We have 11 crystals of space group C2/m. We want one with a mean nearest-neighbour distance of 2.169 Å, give or take 0.020 Å. Each candidate is calculated in turn with PBEsol in VASP 6.6.1. For each candidate, the mean atomic mass is already known:

| candidate | mean atomic mass (u) |
|---|---|
| W5Se8 | 119 |
| Ni3S4 | 43 |
| FeNi3 | 58 |
| Li2CdSiO4 | 27 |
| TiSn3Se4S4 | 71 |
| Sr2TaRuO6 | 55 |
| LiNbSO | 37 |
| Hf4TiN5 | 83 |
| Ti3Al2Co2 | 45 |
| HfCoNiSi2 | 70 |
| Si5Pb | 58 |

The trend holds within crystals of space group C2/m. Earlier results link a higher mean atomic mass to a larger mean nearest-neighbour distance in most cases. So the mean atomic mass guides the choice.

First candidate: Li2CdSiO4, with a mean nearest-neighbour distance of 1.902 Å. We are below the target. We pick a crystal with a higher mean atomic mass. That is Si5Pb, with 58 u, and it gives 2.392 Å. The result is too high. LiNbSO has a lower mean atomic mass, namely 37 u. It comes out at 2.177 Å. This crystal is the one sought. The search took three runs.